Objective: find the biaxial strain in the (001) plane at which the minimum direct gap of NaBF4 (Cmcm) reaches 8.136 eV within 0.010 eV. Each run is a PBE calculation in VASP 6.6.1. Runs are available only at the following settings: -1, 0, +1 and +2 %.

Starting at 0 %, the result is 8.056 eV. Result too low. To establish the direction, the next run is at +2 %: 7.875 eV. A straight line through the two most recent results crosses the target at approximately -0.9 %. Calculated at -1 %: 8.140 eV. This value lies within the tolerance around the target of 8.136 eV, so the search stops here.